### Tuning the lattice parameter c of Al4As3P (I-42m) by share of As replaced by Sb

To find the share of As replaced by Sb at which Al4As3P (I-42m) has a lattice parameter c of 11.256 Å within 0.030 Å, runs at several settings are calculated with PBEsol in GPAW. Calculations are available only at 0, 33.3, 66.7 and 100 %.

A first run at 33.3 % yields 11.475 Å. Too high so far. A second run at 100 % is needed to see which way to go, and it gives 11.924 Å. On a straight line through the last two runs, the target falls at roughly 1 %. The next run is therefore at 0 %, which gives 11.260 Å. The target is reached within the tolerance, and the search finishes here.